The question is which of 11 crystals of space group P-42m has a transverse speed of sound of 2.660 km/s, within 0.100 km/s. We calculate the transverse speed of sound one candidate at a time with PET-OMat-S in UPET.

The mean atomic mass of each candidate is already known and is listed below.

| candidate | mean atomic mass (u) |
|---|---|
| GeSnC6 | 32.93 |
| Li2HgI4 | 103.15 |
| SrLiAlIn2P4 | 52.79 |
| Y2ScGaN4 | 43.56 |
| ZnIn2S4 | 60.47 |
| Al5Au4Sn3 | 106.58 |
| ScAlGa2N4 | 33.43 |
| Si2Ge5C | 53.92 |
| Ga4Sb2AsP | 78.54 |
| Si14GeSn | 36.53 |
| AlIn7P8 | 67.41 |

The choice is guided by earlier results for crystals of space group P-42m, where a higher mean atomic mass usually came with a lower transverse speed of sound.

Our first run is on GeSnC6, which gives 4.927 km/s.

That is too high, so we move to a crystal with a higher mean atomic mass: AlIn7P8, at 67.41 u. It gives 2.745 km/s.

So this is the one, and the search ends here.